## Search over biaxial strain in the (100) plane for a wanted volume per atom of GaInSbP (Pmm2)

The biaxial strain in the (100) plane at which the volume per atom of GaInSbP (Pmm2) reaches 27.71 Å³, within 0.08 Å³, was determined by calculations with PBEsol in VASP. The settings at which runs are possible are limited to -2.4, -1.2, 0, +1.2 and +2.4 %.

A first run was made at 0 % and gave 26.84 Å³.

The run so far gave a value that is too low, and stretching a crystal usually gives it more volume. This points towards +2.4 %, which was run next and gave 27.70 Å³. The tolerance is met by this value, so the search was concluded.